Finding the pressure that gives Na2SnPbI6 (P4/mmm) the wanted volume per atom

The task is to find the pressure that brings the volume per atom of Na2SnPbI6 (P4/mmm) to 37.924 Å³, within 0.400 Å³, using PBEsol in VASP. Our options for the calculation are 0, 1.5, 3 and 6 GPa. Any answer has to be one of these.

The first run, at 0 GPa, gives 46.769 Å³. With the value too high, and given that pressure lowers the volume per atom, the next setting to try is 1.5 GPa. It gives 43.524 Å³. If the change were linear, the target would be at about 4.1 GPa. Nearest to that is 3 GPa, and the run there gives 41.041 Å³. From a linear estimate based on the last two runs, the target should be near 4.9 GPa, so the next run is at 6 GPa, the nearest available, giving 37.782 Å³. So we are within the tolerance of the target and can stop here.

All the runs just described are collected below, in the order they were carried out.

```
pressure (GPa)  volume per atom (Å³)
0                             46.769
1.5                           43.524
3                             41.041
6                             37.782
```